The task is to find the pressure that brings the volume per atom of YB2 (P6/mmm) to 11.45 Å³, within 0.04 Å³. Calculations with PBEsol in the unnamed code answer it. At present the workflow accepts just the settings 0, 3, 6 and 12 GPa.

We begin with a run at 0 GPa, which gives 11.83 Å³. The result so far is too high. Since pressure lowers the volume per atom, the search moves to 3 GPa, which gives 11.63 Å³.

Drawing a straight line through the last two results, we expect the target at about 5.7 GPa. The closest setting we can use is 6 GPa, which gives 11.45 Å³. This falls within the tolerance, which completes the search in three runs.